Calculations at the PBEsol level in VASP were used to locate the biaxial strain in the (001) plane at which TaNbMo2 (Heusler) attains a volume per atom of 16.20 Å³, to within 0.04 Å³. Runs can be carried out only at -3, -2, -1 and 0 %, with no intermediate settings.

The search starts at -3 % with a result of 15.76 Å³. It is known that stretching a crystal usually gives it more volume. As the value reached so far is too low, the search moves to the side this points to, where -1 % gives 16.11 Å³. The last step went in the right direction but not far enough, so we continued further to 0 %, which gives 16.31 Å³. No available setting reproduces 16.20 Å³ within the tolerance. The results for the neighbouring settings -1 % and 0 % enclose the target, and the one for -1 %, 16.11 Å³, comes closest. Interpolating linearly between them places the target at about -0.5 %.